## Matching a target substitution energy within a set of zinc-doped crystals

Which of 15 zinc-doped crystals has a substitution energy of 0.9 eV, within 0.2 eV? We calculate the substitution energy with r2SCAN in the unnamed plane-wave code, one candidate after another. For each candidate, the change in volume per atom is already known from earlier calculations:

| candidate | crystal structure | defect | change in volume (%) |
|---|---|---|---|
| Cd5HgO6 | C2/m | Zn-doped, cell of 36 atoms | -1.3 |
| Cd2TeSe | P3m1 | Zn-doped, cell of 32 atoms | -1.3 |
| Ga2HgS4 | I-4 | Zn-doped, cell of 35 atoms | -1.8 |
| SiC | P3m1 | Zn-doped, cell of 40 atoms | 1.1 |
| Li2CdGeSe4 | I-42m | Zn-doped, cell of 40 atoms | -1.2 |
| FeNi3 | Cu3Au type | Zn-doped, cell of 32 atoms | 0.1 |
| Li7Mg | P-6m2 | Zn-doped, cell of 48 atoms | -2.2 |
| LiAlO2 | P4_12_12 | Zn-doped, cell of 32 atoms | 3.1 |
| Ti6AlInC2 | P4/mmm | Zn-doped, cell of 40 atoms | -0.2 |
| Sc4Al2GaInN8 | P2/m | Zn-doped, cell of 32 atoms | 1.1 |
| Sc6InCd | P-6m2 | Zn-doped, cell of 48 atoms | -0.7 |
| Nb2GaC | P6_3/mmc | Zn-doped, cell of 32 atoms | 0.1 |
| YGa2N3 | P3m1 | Zn-doped, cell of 24 atoms | 0.5 |
| SiB3 | Imma | Zn-doped, cell of 64 atoms | 1.6 |
| In2Si2O7 | C2/m | Zn-doped, cell of 33 atoms | -1.1 |

Earlier results for zinc-doped crystals show that those with a larger change in volume per atom mostly have a higher substitution energy. This guides the choice of candidates.

The search starts at Zn-doped Sc4Al2GaInN8, whose substitution energy is 3.5 eV.

The result is too high. A smaller change in volume per atom points to Zn-doped Sc6InCd, with -0.7 %, and the calculation gives 0.9 eV.

With this value within the tolerance, the search has found its crystal after two runs.